Adjusting strain along [11-20] under uniaxial stress to reach a chosen uniaxial stress in Al3SbAsP (P3m1)

The task was to determine at which strain along [11-20] under uniaxial stress Al3SbAsP (P3m1) has a uniaxial stress of -1.9 GPa to within 0.2 GPa. I answered it with PBE runs in VASP. My runs are restricted to a fixed set of settings, namely -2, -1, +1 and +2 %.

The first run, at +1 %, gave 0.9 GPa. So far the result is too high. It is known that more stretching needs more tensile stress. On that basis I continued with -2 %, which gave -2.0 GPa. The result lies within the tolerance of the target, so no further runs are needed.